### Bulk modulus among crystals of the CdI2 type

The task is to identify which of 10 crystals of the CdI2 type has a bulk modulus within 1 GPa of 38 GPa, calculating the bulk modulus with rev-vdW-DF2 in VASP for one candidate at a time. The candidates and their volumes per atom, as obtained in earlier calculations, are as follows.

```
candidate  volume per atom (Å³)
ZrS2                       22.4
VS2                        16.7
HfSe2                      24.8
HfTe2                      29.8
PtS2                       18.1
ZrTe2                      29.7
WSe2                       20.5
TiS2                       18.7
PdO2                       11.4
NiBr2                      23.2
```

For crystals of the CdI2 type, earlier results indicate that the bulk modulus is mostly lower where the volume per atom is larger. The choice of candidates follows this trend. Candidate 1, TiS2, yields 41 GPa. Above target, so the search moves to WSe2, with a larger volume per atom (20.5 Å³), and obtains 49 GPa. The result for WSe2 departs from the expected trend, which shows that the volume per atom is only a rough guide. The search proceeds. Since the value is above the target, the next candidate has a larger volume per atom: HfSe2 at 24.8 Å³, giving 35 GPa. A straight line through the last two results puts the target at a volume per atom of about 23.9 Å³. Of the remaining crystals, NiBr2 comes nearest (23.2 Å³) and gives 27 GPa. For NiBr2, the rule of thumb fails: the result moved away from the target. The volume per atom alone does not settle the matter, so the search goes on. Since the value is below the target, the next candidate has a smaller volume per atom: ZrS2 at 22.4 Å³, giving 38 GPa. With this result the crystal in question is found, after five runs.